## Finding the thickness of a film with (110) faces that gives TaC (zinc blende) a chosen surface energy

This section finds the thickness of a film with (110) faces at which the surface energy of TaC (zinc blende) comes to 2.38 J/m², within 0.01 J/m², using calculations with PBEsol in GPAW. Calculations are available only at 5.1, 6.8, 8.5 and 10.2 Å.

At 10.2 Å, the first calculation gives 2.48 J/m². The search began at the end of the range of settings, where the result came out too high. This leaves settings on one side only. With 8.5 Å the calculation gives 2.47 J/m².

The direction was right, but the step was too short. A run at 5.1 Å, further along, gives 2.38 J/m². Since the value is now within the tolerance, no further runs are needed. The search took three runs in all.

The table below lists all of these runs in the order in which they were made.

```
thickness (Å)	surface energy (J/m²)
10.2	2.48
8.5	2.47
5.1	2.38
```